At which biaxial strain in the (0001) plane does the c-axis lattice thermal conductivity at 300 K of SiC (wurtzite) come to 350 W/(m K), within 7 W/(m K)? Calculations with PBEsol in VASP 6.6.1 are used to answer this. No runs can be made at settings other than -0.8, 0, +0.8 and +1.6 %.

The initial run is at 0 %. It gives 437 W/(m K). The result lies above the target. With only one run the trend is unknown, so +1.6 % is tried next and gives 346 W/(m K). With this result the target of 350 W/(m K) is met within the tolerance, after two runs in total. From interpolation between the calculated points, 350 W/(m K) corresponds to roughly +1.530 %.